# Finding the pressure that gives FeCo2Te4 (C2/m) a chosen lattice parameter c

For FeCo2Te4 (C2/m), the question is which pressure gives a lattice parameter c of 6.601 Å, with a tolerance of 0.010 Å. The runs use PBE in VASP. Calculations are available only at 0, 2.5, 5 and 10 GPa.

The first run, at 0 GPa, gives 6.663 Å. The value found up to this point is too high. Pressure usually shortens the lattice parameters, so the search moves to 5 GPa, where the result is 6.541 Å. The last two runs, joined by a straight line, point to about 2.5 GPa. The nearest setting on offer is 2.5 GPa. It gives 6.596 Å. That is close enough to the target of 6.601 Å, and the search stops here.